# Screening of crystals of space group Cmmm for a target volume per atom

The question was which of 8 crystals of space group Cmmm would reach a volume per atom of 15.93 Å³, to within 0.30 Å³. To answer it, the volume per atom was calculated for one candidate after another with LDA, using SIESTA.

The following table lists the candidates with their mean atomic mass, which did not need to be calculated.

| candidate | mean atomic mass (u) |
|---|---|
| HfNbCo4Si4 | 62 |
| Ta2AlGa | 115 |
| V4CN3 | 32 |
| Ta4CN3 | 97 |
| Al3Cu2Ir | 67 |
| GeSnS2O2 | 48 |
| Nb4CN3 | 53 |
| VFeO4 | 28 |

Earlier results for crystals of space group Cmmm showed that those with a higher mean atomic mass mostly had a larger volume per atom, and this was used to guide the choice of candidates.

The search began with VFeO4. Its volume per atom came out as 8.87 Å³. Since the result was below the target, I moved to a higher mean atomic mass and took Ta4CN3 (97 u). This gave 10.49 Å³. To bring the value up, a candidate with a higher mean atomic mass was needed. The choice was Ta2AlGa, at 115 u, and its result was 15.79 Å³. This crystal was therefore the one sought, found after three runs.